**Finding the biaxial strain in the (110) plane that gives HfSi2SnO8 (I-4m2) a target volume per atom**

The target here is a volume per atom of 10.803 Å³ for HfSi2SnO8 (I-4m2), accepted within 0.020 Å³. Runs at different values of the biaxial strain in the (110) plane are calculated with SevenNet-l3i5 in SevenNet 0.13.0 until one meets it. Calculations are possible at -2, -1, 0, +1 and +2 %. Settings in between these values are not covered.

At +2 %, the first calculation gives 11.178 Å³. A result that is too high can be corrected with a known relation, namely that stretching a crystal usually gives it more volume. Following it, the search continues at +1 %, which gives 11.087 Å³. A linear estimate from the last two results places the target near -2.1 %. The next run is therefore at -2 %, the closest setting available, and it gives 10.810 Å³. The search is complete after three runs, because this value is within the tolerance.